Band gap of YTaO4 (P-4m2) as a function of pressure

Problem: find the pressure for which the band gap of YTaO4 (P-4m2) equals 4.652 eV within a tolerance of 0.004 eV. Calculations use GLLB-SC in GPAW. The geometries used here come from an earlier relaxation with r2SCAN. Consider only 0, 2.5, 5, 7.5 and 10 GPa, since runs at any other setting are not possible here.

A first calculation at 0 GPa gives 4.683 eV. At the outermost setting the value is too high. The remaining candidates all lie on one side, and the next is 2.5 GPa. This run gives 4.666 eV. A linear estimate based on the last two runs gives about 4.6 GPa. At 5 GPa, the nearest available setting, the result is 4.650 eV. The result is within the tolerance of the target value, so no further run is needed. The search took three runs.